Search among 12 crystals of space group P4/mmm for a Young's modulus of 65.11 GPa, tolerance 9.00 GPa. Method: PET-MAD-S 1.6 in UPET, one candidate per run. The candidates and their mean nearest-neighbour distance, as found in earlier calculations, are as follows.

| candidate | mean nearest-neighbour distance (Å) |
|---|---|
| AgInTe2 | 3.00 |
| TiTaRu2 | 2.70 |
| TaVAl6 | 2.68 |
| Rb2ClF | 3.12 |
| YScCu2 | 2.91 |
| Ba2HfNbO6 | 2.23 |
| SrMg2Al | 3.14 |
| YInN2 | 2.39 |
| Pt5SnPb | 2.81 |
| WMoSe6 | 2.44 |
| ScAlN2 | 2.15 |
| Al2SbP | 2.72 |

Earlier results for crystals of space group P4/mmm show that a larger mean nearest-neighbour distance mostly goes with a lower Young's modulus. This guides the choice.

Ba2HfNbO6 is calculated first and gives 259.16 GPa. Too high. We choose Al2SbP, with a larger mean nearest-neighbour distance of 2.72 Å. It gives 107.00 GPa. The last two results, on a straight line, point to a mean nearest-neighbour distance of about 2.85 Å. Pt5SnPb (2.81 Å) is nearest and gives 113.52 GPa. For Pt5SnPb the result moved away from the target. The mean nearest-neighbour distance is a rough guide only. We continue. To bring the value down, I turned to a crystal with a larger mean nearest-neighbour distance. That was YScCu2, at 2.91 Å, which gave 96.97 GPa. A linear estimate puts the target at about 3.10 Å in mean nearest-neighbour distance. The nearest candidate left is Rb2ClF, with 3.12 Å. Result: 30.67 GPa. By a straight line through the last two results, the target lies near 3.01 Å in mean nearest-neighbour distance. AgInTe2 is closest at 3.00 Å. It gives 63.32 GPa. This is the crystal in question, and the search is done.